Which of 15 crystals that contain sulfur has a density of 5.1 g/cm³, within 0.2 g/cm³? Candidates are calculated one by one with PBE in the unnamed plane-wave code. Already at hand is the mean atomic mass of every candidate:

| candidate | mean atomic mass (u) |
|---|---|
| Bi3Te2S (P-62m) | 152 |
| Sn2PbS3 (P1) | 90 |
| ZnCd2S3 (P6_3mc) | 64 |
| YAuS2 (P4/mmm) | 87 |
| ZnS (P6/mmm) | 49 |
| MoS2 (Cmcm) | 53 |
| MoS3 (P4/mmm) | 48 |
| Be2S3 (Pmm2) | 23 |
| SnPb2S3 (P-3m1) | 105 |
| MgBeS3 (P3m1) | 26 |
| PdSn2S4 (I4/mmm) | 67 |
| ZnCd2S (P6/mmm) | 81 |
| Pd2S (P6/mmm) | 82 |
| PbS (zinc blende) | 120 |
| WS2 (P4/nmm) | 83 |

The choice rests on earlier results for crystals that contain sulfur. There, the density is mostly higher where the mean atomic mass is higher.

1. MgBeS3 comes first, with a density of 2.4 g/cm³.
2. Too low. A crystal with a higher mean atomic mass comes next: PdSn2S4, at 67 u. It gives 5.1 g/cm³.

That matches 5.1 g/cm³ within the tolerance, so this is the crystal.